Using MACE 0.3.16 at the MACE-MPA-0 level, I search 11 crystals that contain magnesium for a bulk modulus of 174.5 GPa, with a tolerance of 4.0 GPa, calculating one candidate at a time. Earlier calculations give the mean nearest-neighbour distance for each candidate, as summarised below.

```
candidate      structure  mean nearest-neighbour distance (Å)
Mg4CoNi             C222                                 2.65
SrMgPt6O8           Pm-3                                 2.13
Mg4HfSiO8          F-43m                                 1.89
MgZnAl4S8          F-43m                                 2.40
Mg2Ge       antifluorite                                 2.77
MgCdO2                Cm                                 2.05
Mg2Zn2SeS3          P3m1                                 2.41
Mg4HfSnO8           C2/m                                 2.04
MgMn2GaNi4          R-3m                                 2.51
Mg4SiSn3N8          P3m1                                 1.96
Mg3ZnCd2O6            Cm                                 2.03
```

For crystals that contain magnesium, earlier results indicate that the bulk modulus is mostly lower where the mean nearest-neighbour distance is larger. This guides my choice.

I begin with MgMn2GaNi4 and find a bulk modulus of 138.3 GPa. The value lies below the target, so I select SrMgPt6O8, with a smaller mean nearest-neighbour distance of 2.13 Å. I find 177.2 GPa. This crystal matches the target of 174.5 GPa within the tolerance, so it is the one I was looking for. The search took two runs.